This search looks for the strain along [001] under uniaxial stress at which the density of Ca3Mn2O7 (Cmc2_1) equals 4.223 g/cm³ within 0.004 g/cm³. Each run is an r2SCAN calculation in VASP. Only the following settings can be used for a run: -1.5, 0, +1.5 and +3 %.

The first run, at 0 %, gives 4.253 g/cm³.

At this point the result was too high. It is known that stretching a crystal usually lowers its density, so the next run used +3 % and gave 4.196 g/cm³.

A linear estimate from the last two runs puts the target near +1.6 %, so I run at +1.5 %, the closest setting available. It gives 4.224 g/cm³.

The value is within the tolerance, which completes the search in three runs.